# Target maximum zone-centre phonon frequency without LO shift of Si (diamond): determination of the biaxial strain in the (001) plane

Calculations with r2SCAN in GPAW determine the biaxial strain in the (001) plane at which the maximum zone-centre phonon frequency without LO shift of Si (diamond) comes to 525.09 cm⁻¹, within 0.90 cm⁻¹. Calculations are available only at -2.4, -1.6, -0.8 and 0 %.

The first run, at 0 %, gives 518.27 cm⁻¹.

Since the first run, at an extreme setting, came out too low, only the settings on one side remain. Setting −0.8 % follows and gives 524.47 cm⁻¹.

This meets the target within the tolerance, and no further runs are needed.